A crystal with a chosen mean nearest-neighbour distance among crystals of space group Fmmm

Which of 14 crystals of space group Fmmm has a mean nearest-neighbour distance of 2.7053 Å, within 0.0070 Å? Runs with PET-OMAD-S in UPET test one candidate at a time.

For every candidate, the mean atomic mass is known in advance. It is listed below.

| candidate | mean atomic mass (u) |
|---|---|
| W2Mo | 155 |
| TaW6 | 183 |
| TaW2 | 183 |
| Ta2Mo | 153 |
| CsK3Pd2Cl8 | 53 |
| W2MoSi6 | 70 |
| VW4 | 157 |
| TaNbSi | 101 |
| TiMoSi | 57 |
| Ta2W | 182 |
| HfMoSi | 101 |
| BaAl2Ga2 | 66 |
| ZrMoSi | 72 |
| AlW6 | 161 |

Earlier results for crystals of space group Fmmm show a trend. Those with a higher mean atomic mass mostly have a larger mean nearest-neighbour distance. This guides the choice of candidates.

The first candidate, ZrMoSi, gives 2.6127 Å.

Too low. So the next candidate has a higher mean atomic mass. This is Ta2Mo, at 153 u. Result: 2.7115 Å.

It matches 2.7053 Å within the tolerance. The search ends with this crystal.